Searching crystals of space group F-43m that contain sulfur for a given longitudinal speed of sound

Find, among 11 crystals of space group F-43m that contain sulfur, one with a longitudinal speed of sound of 5.675 km/s within 0.090 km/s. Each candidate is calculated in turn with PET-OMat-S in UPET 0.3.1.

Each candidate's mean atomic mass is available from the start:

| candidate | mean atomic mass (u) |
|---|---|
| MoTeS | 85.2 |
| AlW4S8 | 78.4 |
| Ni4GeS8 | 43.4 |
| Cr4AlS8 | 37.8 |
| FeMo4S8 | 53.5 |
| Cr4GeS8 | 41.3 |
| Nb4FeS8 | 52.6 |
| WSBr | 98.6 |
| ReTeS | 115.3 |
| ZnCo4CuS8 | 44.4 |
| Mn4GeS8 | 42.2 |

Use the trend found earlier for crystals of space group F-43m that contain sulfur: a higher mean atomic mass mostly means a lower longitudinal speed of sound.

1. Candidate 1 is Cr4GeS8, which gives 6.052 km/s.
2. To bring the value down, we choose a higher mean atomic mass. Nb4FeS8 has 52.6 u and gives 4.740 km/s.
3. A straight line through the last two results puts the target at a mean atomic mass of about 44.5 u. Of the crystals left, ZnCo4CuS8 comes nearest (44.4 u), and it gives 5.677 km/s.

Its value matches 5.675 km/s within the tolerance, so this is the crystal looked for.